At which pressure does the lattice parameter a of Ge5C7 (P3m1) reach 2.951 Å, within 0.001 Å? We answer this with rVV10 calculations in the unnamed code. The calculations can be set up for the following settings and no others: 0, 1, 2 and 4 GPa.

We start at 2 GPa and obtain 2.965 Å. The value so far is too high. Since pressure usually shortens the lattice parameters, the next run uses 4 GPa. It gives 2.951 Å. The value is close enough to the target, so the search ends after two runs.